# Adjusting thickness of a film with (110) faces to reach a target minimum direct gap in SrCaTe2 (P4/mmm)

At which thickness of a film with (110) faces does SrCaTe2 (P4/mmm) have a minimum direct gap of 1.565 eV, to within 0.006 eV? Calculations with PBEsol in the unnamed code are used to answer this. For now, the runs are limited to the settings 9.7, 12.9, 16.2 and 19.4 Å.

A first run at 9.7 Å comes out at 1.696 eV. Starting from an end setting gave a result that is too high. The search therefore proceeds in the one direction left open, to 16.2 Å, where the result is 1.591 eV. That step went the right way but not far enough, so the next run is at 19.4 Å. It gives 1.566 eV. Being within the tolerance, this result concludes the search.